# Crystals of space group P3m1 that contain platinum screened for a target density of states near the Fermi level

Which of 11 crystals of space group P3m1 that contain platinum has a density of states near the Fermi level of 1.15 states/eV per atom, within 0.04 states/eV per atom? The density of states near the Fermi level is calculated for one candidate at a time, with PBEsol in VASP. The following table gives the volume per atom of the candidates, as obtained in earlier calculations.

| candidate | volume per atom (Å³) |
|---|---|
| CuAgPt | 14.36 |
| CoNiPt | 12.28 |
| CoPtMo2 | 14.09 |
| Pd3Pt2Si3Ge2 | 16.60 |
| Al3NiPt | 14.74 |
| PdPtBiSb | 21.38 |
| Al6NiPt3 | 15.32 |
| Al3NiPt4 | 14.23 |
| PtRhMo2 | 14.83 |
| PtRhRu2 | 13.82 |
| Co2Pt2SiGe | 13.37 |

The choice is guided by earlier results for crystals of space group P3m1 that contain platinum, which show that those with a larger volume per atom mostly have a lower density of states near the Fermi level.

The calculation for Al3NiPt, the first candidate, yields 0.21 states/eV per atom. This is too low, so a crystal with a smaller volume per atom is chosen next: Co2Pt2SiGe, with a volume per atom of 13.37 Å³. It gives 0.68 states/eV per atom. Since the value lies below the target, CoNiPt follows, with its smaller volume per atom of 12.28 Å³. It yields 1.16 states/eV per atom. The result falls within the tolerance, and the search among the crystals stops here after three runs.